## Locating a target effective electron mass within crystals that contain titanium

The effective electron mass of 10 crystals that contain titanium is computed candidate by candidate at the PBEsol level in VASP 6.6.1 until a value of 1.9 mₑ within 0.1 mₑ is obtained. Earlier calculations provide the minimum direct gap of every candidate, and these values are collected below.

```
candidate              minimum direct gap (eV)
La2Ti2O7 (Cmc2_1)                        2.919
Ba3Ti2SnO9 (Amm2)                        2.735
Li4ZrTiSi2O10 (P4mm)                     3.509
HfTiSe2S2 (C2)                           1.659
Rb4TiPtF12 (P-3m1)                       2.699
RbTiCuN2 (P-4m2)                         1.212
SrTiO3 (Imma)                            1.915
TiInAu (half-Heusler)                    0.756
TiZnIn2N4 (P-6m2)                        0.480
TiPbBi2O6 (R3)                           2.286
```

Earlier results for crystals that contain titanium show that a larger minimum direct gap mostly goes with a larger effective electron mass, and this trend is used to guide the choice of candidates. The search begins with Ba3Ti2SnO9, for which an effective electron mass of 0.8 mₑ is calculated. As the result is too low, Li4ZrTiSi2O10 is calculated next, its minimum direct gap of 3.509 eV being larger. It yields 1.9 mₑ. The target of 1.9 mₑ is thus met by this crystal, and no further candidates were examined.